Target: a density of 9.5 g/cm³ for CdO (CsCl type), within 0.1 g/cm³, to be reached by adjusting the pressure. Runs use r2SCAN in GPAW 26.7.0. Runs are possible only at 0, 3, 6 and 12 GPa.

Run one is at 0 GPa and gives 8.8 g/cm³.

Next run: 3 GPa, chosen because the value is too low and pressure raises the density. It gives 9.0 g/cm³.

A straight line through the last two runs reaches the target at about 10.5 GPa. The nearest available setting is 12 GPa, which gives 9.5 g/cm³.

Target reached within the tolerance after three runs, so no further runs are needed.